## AgO (P4_2/mmc): volume per atom controlled by biaxial strain in the (001) plane

Question: at which biaxial strain in the (001) plane does the volume per atom of AgO (P4_2/mmc) reach 14.96 Å³, within 0.02 Å³? Calculations with PET-OMat-S in UPET 0.3.1 answer it. The accessible settings are limited to -0.75, 0, +0.75 and +1.5 %.

The search starts at +1.5 %, which gives 15.27 Å³. So far the value is too high, and stretching a crystal usually gives it more volume. Hence the next run uses +0.75 %. Result: 15.17 Å³. A straight line through the last two runs reaches the target at about −0.82 %. The nearest available setting is −0.75 %, which gives 14.95 Å³. This lies within the tolerance of the target, so no further run is needed. Total: three runs.